For ZrSiC2 (P3m1), we searched for the biaxial strain in the (0001) plane that brings the density to 4.458 g/cm³, allowing a deviation of 0.010 g/cm³, using MACE-MPA-0 as implemented in MACE 0.3.16. Runs are available at -2, -1, 0, +1 and +2 % and at no other settings.

Beginning at −2 %, we find 4.539 g/cm³. The value so far is too high. Since stretching a crystal usually lowers its density, the next run moved to −1 %, which gave 4.482 g/cm³.

The last step went the right way but not far enough, so we continued to 0 %. This gives 4.426 g/cm³. The target of 4.458 g/cm³ is bracketed by the results for −1 % and 0 %, adjacent settings, but both miss the tolerance. The best available choice is −1 %, giving 4.482 g/cm³. Drawing a straight line between the two results, the target would be reached at about −0.6 %.